Let us find, among 14 films with (10-10) faces, one whose surface energy is 2.22 J/m² within 0.08 J/m². We calculate the candidates one by one with PET-OMAD-S+D3(BJ) in UPET. We start from the mean nearest-neighbour distance of the candidates, which earlier calculations provide:

| candidate | crystal structure | film | mean nearest-neighbour distance (Å) |
|---|---|---|---|
| GaAlN2(10-10) | R-3m | 5.1 Å | 1.824 |
| GaN(10-10) | wurtzite | 11.0 Å | 1.887 |
| InP(10-10) | wurtzite | 10.8 Å | 2.493 |
| ZnS(10-10) | wurtzite | 9.8 Å | 2.253 |
| Al6SbAs3P2(10-10) | P31m | 12.0 Å | 2.387 |
| ScGaN2(10-10) | R-3m | 3.6 Å | 1.978 |
| AlN(10-10) | wurtzite | 8.1 Å | 1.820 |
| InCuO2(10-10) | R-3m | 3.8 Å | 1.905 |
| SrNiO3(10-10) | P6_3mc | 4.6 Å | 1.982 |
| AlInO3(10-10) | P6_3/mmc | 11.3 Å | 1.907 |
| AlGa5N6(10-10) | P31m | 9.5 Å | 1.881 |
| GaAs(10-10) | wurtzite | 13.7 Å | 2.409 |
| AlP(10-10) | wurtzite | 10.0 Å | 2.310 |
| CdS(10-10) | wurtzite | 10.7 Å | 2.457 |

To choose the next candidate, we use a trend from earlier results for films with (10-10) faces: where the mean nearest-neighbour distance is larger, the surface energy is mostly lower.

Starting with SrNiO3(10-10), we get 0.98 J/m². Since the result is too low, AlN(10-10) comes next. Its mean nearest-neighbour distance of 1.820 Å is smaller. The calculation gives 2.72 J/m². Using a linear estimate through the last two points, we aim for a mean nearest-neighbour distance of about 1.867 Å. That leads us to AlGa5N6(10-10), with 1.881 Å, and the result is 2.27 J/m². The result is close enough, so the search can stop here with this crystal.